### Finding the share of Cl replaced by Br that gives Cs2SnCl6 (Fm-3m) the wanted formation energy

For Cs2SnCl6 (Fm-3m), I'm looking for the share of Cl replaced by Br that gives a formation energy of −1.7518 eV/atom ± 0.0100 eV/atom, using r2SCAN in VASP. Calculations were possible at 0, 33.3, 66.7, 83.3 and 100 %, and at no other settings.

First run at 83.3 %: −1.6054 eV/atom. Above target. To see which way to go, the next run is at 66.7 %, with −1.6391 eV/atom.

A straight line through the last two runs reaches the target at about 11 %. The nearest available setting is 0 %, which gives −1.7848 eV/atom. Since the target falls between 0 % and 66.7 %, I tried 33.3 % in between and got −1.7104 eV/atom. The target of −1.7518 eV/atom lies between the results for 0 % and 33.3 %, which are neighbouring settings, but neither result is within the tolerance. The closest is 0 %, with −1.7848 eV/atom. A straight line between the two results reaches the target at about 15 %.